Target mean nearest-neighbour distance of LaAgO2 (P6_3/mmc): search over pressure

At which pressure does the mean nearest-neighbour distance of LaAgO2 (P6_3/mmc) reach 2.12 Å, within 0.01 Å? Calculations with BLYP in the unnamed plane-wave code answer this. Calculations can be run at 0, 5, 10 and 20 GPa only.

The first run, at 0 GPa, gives 2.18 Å. The value so far is too high. Since pressure usually brings the atoms closer together, the next run uses 10 GPa, which gives 2.12 Å. The result is within the tolerance, and the search stops.